Among 10 crystals that contain nitrogen, we search for one with an effective electron mass of 0.249 mₑ, within 0.007 mₑ. Candidates are calculated one at a time with LDA in CP2K 2026.2.

Each candidate's minimum direct gap, as obtained in earlier calculations, is given in the table.

```
candidate,minimum direct gap (eV)
ScAlGaN3 (Cm),3.11
ScAl2In2N5 (R3m),1.27
ScGaN2 (P3m1),2.38
InB5P3N3 (Amm2),0.30
GaB5P3N3 (Amm2),0.40
GaIn2BN4 (Pm),0.81
ScAlN2 (P4/mmm),0.49
ZrNCl (R-3m),2.09
ScAlIn2N4 (P3m1),1.05
ScAl2InN4 (P3m1),1.69
```

Earlier results for crystals that contain nitrogen show that those with a larger minimum direct gap mostly have a larger effective electron mass, which guides the choice. The search begins with ScAlIn2N4, at 0.193 mₑ. Too low, so we move to a larger minimum direct gap: ScAl2In2N5, with 1.27 eV, gives 0.217 mₑ. By a straight line through the two latest results, the target lies near a minimum direct gap of 1.56 eV. ScAl2InN4, at 1.69 eV, is nearest and gives 0.308 mₑ. The search closes without a hit. Its rule and the data so far call for a minimum direct gap in the range 1.27 eV to 1.69 eV to reach 0.249 mₑ. No untried candidate lies in that range. The best result, from three runs, was 0.217 mₑ for ScAl2In2N5.